Among 8 crystals that contain arsenic, an estimated Vickers hardness of 3.86 GPa (tolerance 0.05 GPa) is sought. Each candidate is calculated in turn with GFN1-xTB using tblite 0.8.0. From earlier calculations, the bulk modulus values are as follows.

| candidate | bulk modulus (GPa) |
|---|---|
| Al3AsP2 (Cm) | 69.4 |
| AlGa3SbAs3 (Amm2) | 57.9 |
| B3AsP2 (Imm2) | 158.6 |
| In3As2P (C222) | 57.6 |
| Al5InAs2P4 (Cm) | 66.2 |
| Al5As3P2 (R3m) | 68.2 |
| Al3GaAs2P2 (Pm) | 66.7 |
| AlGa2As3 (Pm) | 57.7 |

In earlier results for crystals that contain arsenic, the estimated Vickers hardness is mostly higher when the bulk modulus is higher. This is used to choose the next candidate. For Al3GaAs2P2, the first candidate, the estimated Vickers hardness comes out as 5.12 GPa. To bring the value down, AlGa3SbAs3 is taken next, with a lower bulk modulus of 57.9 GPa. It gives 3.85 GPa. The target value 3.86 GPa is met by this crystal, and the search stops.